Task: among 12 crystals that contain chlorine, find one with a longitudinal speed of sound of 5.471 km/s to within 0.100 km/s. Candidates are calculated one after another with PBEsol in VASP. From earlier calculations we already know the volume per atom for every candidate. Here they are:

```
candidate   structure  volume per atom (Å³)
Ba2NaClO6       Fm-3m                  13.0
K2Na2AsCl      Pmn2_1                  29.5
Cs2TeICl5        I4mm                  34.1
CsSnI2Cl       P4/mmm                  42.2
LaClO          P4/nmm                  18.9
CsRbSnCl6       F-43m                  29.7
Cs2LiGaCl6      Fm-3m                  25.2
Cs2MnCl6        Fm-3m                  28.7
RbAg3Cl4        Pm-3m                  23.4
Sr2NCl           R-3m                  22.5
CsKSnCl6        F-43m                  29.1
KHCl2          I4/mcm                  23.1
```

The choice is guided by earlier results for crystals that contain chlorine, where a larger volume per atom mostly came with a lower longitudinal speed of sound.

Run 1 is CsKSnCl6, and the longitudinal speed of sound comes out as 2.575 km/s.

Below target. Next is Ba2NaClO6, with a smaller volume per atom (13.0 Å³). Result: 5.480 km/s.

This one fits 5.471 km/s within the tolerance, so the search ends here after two runs.